Finding the biaxial strain in the (010) plane that gives PtIr7 (Cmmm) its wanted density of states near the Fermi level

For PtIr7 (Cmmm), we search for the biaxial strain in the (010) plane that brings the density of states near the Fermi level to 0.942 states/eV per atom, within 0.005 states/eV per atom. Each run uses vdW-DF-C09 in SIESTA 5.4.2. Only the settings -2.4, -1.2, 0, +1.2 and +2.4 % are available for a run, and the search stays within them.

The first run, at 0 %, gives 0.992 states/eV per atom. The result lies above the target, and one run leaves the direction open. We therefore calculate at +2.4 % and find 1.086 states/eV per atom. Drawing a straight line through the last two results, we expect the target at about -1.3 %. The closest setting we can use is -1.2 %, which yields 0.956 states/eV per atom. The last step goes the right way but not far enough, so we move on to -2.4 %. It gives 0.933 states/eV per atom. The target of 0.942 states/eV per atom lies between the results for -2.4 % and -1.2 %, two neighbouring settings, but neither result falls within the tolerance. The closest is -2.4 %, with 0.933 states/eV per atom. A straight line between the two results reaches the target at about -1.9 %.

We now gather the runs described so far into one table, keeping the order in which they are carried out.

```
strain (%)  DOS within 0.2 eV of the Fermi level (states/eV per atom)
0                                                               0.992
2.4                                                             1.086
-1.2                                                            0.956
-2.4                                                            0.933
```